To find the biaxial strain in the (0001) plane at which ZnSe (wurtzite) has a density of 5.44 g/cm³ within 0.01 g/cm³, runs at several settings are calculated with PBEsol in VASP 6.6.1. Calculations are available only at -1.5, -0.75, 0, +0.75 and +1.5 %.

Starting at 0 %, the result is 5.34 g/cm³. So far the value is too low. It is known that stretching a crystal usually lowers its density, and this points to −1.5 % as the next setting. The calculation there gives 5.46 g/cm³. With the target between the results at −1.5 % and 0 %, −0.75 % is chosen next, between the two. It yields 5.40 g/cm³. The settings −1.5 % and −0.75 % are neighbours, and the target of 5.44 g/cm³ lies between their results, yet neither result falls within the tolerance. The closer of the two is −1.5 %, with 5.46 g/cm³. A straight line between the two results would reach the target at about −1.25 %.

The following table gives every run mentioned above, listed in the order they were made.

| strain (%) | density (g/cm³) |
|---|---|
| 0 | 5.34 |
| −1.5 | 5.46 |
| −0.75 | 5.40 |